# Selection from crystals that contain zirconium by longitudinal speed of sound

Target: a longitudinal speed of sound of 5.0 km/s within 0.1 km/s, among 15 crystals that contain zirconium. Each candidate was calculated individually with MACE-MPA-0 using MACE. Earlier calculations give the following values of the mean nearest-neighbour distance for the candidates.

```
candidate,mean nearest-neighbour distance (Å)
ZrTa2SiC2 (P-3m1),2.3026
ZrHfCo4SiGe3 (Amm2),2.3868
Zr3C (R-3c),2.2967
Zr2Ta3NbN3 (Cm),2.1845
ZrMoN2 (R-3m),2.2365
Zr2GaBiTe2 (P-4m2),2.9630
NaLiZrMoO6 (R3),2.0072
ZrMnF6 (Fm-3m),2.0560
MgZrTa2O8 (P2),1.9695
ZrHfMo2O8 (C222),2.0617
ZrHfCo4Ge4 (Cmmm),2.4322
YbZrSi2 (Amm2),2.6419
ZrHfTi2N4 (P4/mmm),2.1949
Zr3Sn3N8 (Imm2),2.1342
ZrNbWN3 (I4mm),2.1532
```

Within crystals that contain zirconium, earlier results link a larger mean nearest-neighbour distance to a lower longitudinal speed of sound in most cases. The candidates were chosen on this basis.

The search starts with MgZrTa2O8, which gives 5.9 km/s. The value lies above the target. Zr3C, whose mean nearest-neighbour distance is larger at 2.2967 Å, was calculated next and gives 5.3 km/s. From a straight line through the previous two results, the target corresponds to a mean nearest-neighbour distance of about 2.4603 Å. ZrHfCo4Ge4, at 2.4322 Å, is nearest among those left. Its result is 5.4 km/s. Contrary to the expected trend, the result for ZrHfCo4Ge4 is further from the target. The mean nearest-neighbour distance is therefore not all that counts. Further candidates were calculated. To lower the result, a candidate with a larger mean nearest-neighbour distance was selected: YbZrSi2, with 2.6419 Å. It gives 5.0 km/s. The result matches the target of 5.0 km/s within the tolerance, so this is the crystal sought.